Selecting a crystal with a prescribed shear modulus from crystals that contain aluminium

The search covers 14 crystals that contain aluminium and seeks a shear modulus of 103 GPa, within 3 GPa. The shear modulus of each candidate is calculated separately with PET-OMAD-S in UPET 0.3.1. For each candidate, the formation energy is known from earlier calculations and is given below.

\begin{tabular}{lrr}
\hline
candidate & structure & formation energy (eV/atom) \\
\hline
Al3GaSb3P & Pm & -0.179 \\
Al4GaInAs2P4 & C2 & -0.435 \\
Sc2V2AlGaAs2 & Pm & -0.495 \\
BaAl2Ga2 & Cmm2 & -0.348 \\
Al4GaP5 & R3m & -0.535 \\
Zr2AlRh4Pb & R-3m & -0.753 \\
Al3Ga5As5P3 & P3m1 & -0.384 \\
AlIn4As3P2 & Cm & -0.247 \\
Sc7AlN8 & Cmmm & -1.971 \\
Al3AsPN & P3m1 & -0.495 \\
Al4SbAsP2 & I-42m & -0.386 \\
Al4Rh3Ir & Im-3m & -1.057 \\
Al2Ga2Sb3P & Amm2 & -0.158 \\
Al2Ga2P3N & Cm & -0.454 \\
\hline
\end{tabular}

Among crystals that contain aluminium, a higher formation energy mostly goes with a smaller value of shear modulus, according to earlier results. The search makes use of this.

For Zr2AlRh4Pb, the first candidate, the calculation gives 28 GPa. Too low a value calls for a lower formation energy, so Sc7AlN8 (-1.971 eV/atom) follows. It gives 161 GPa. Too high a value calls for a higher formation energy, so Al4Rh3Ir (-1.057 eV/atom) follows. It gives 104 GPa. With this result the search for a crystal matching 103 GPa is complete.